**The lattice parameter c of Ba2ZrSnO6 (P4/mmm) as a function of share of Ba replaced by Sr**

Calculations with PBEsol in the unnamed code serve to find the share of Ba replaced by Sr that brings the lattice parameter c of Ba2ZrSnO6 (P4/mmm) to 8.1760 Å, to within 0.0060 Å. Calculations are available only at 0, 25, 50, 75 and 100 %, so the answer must be chosen from these settings.

At 100 %, the starting point, the result is 8.1453 Å.

The value from the first run, made at a limiting setting, falls below the target. The search therefore continues on the only side left, where 75 % gives 8.1757 Å.

The result is within the tolerance, which ends the search after two runs.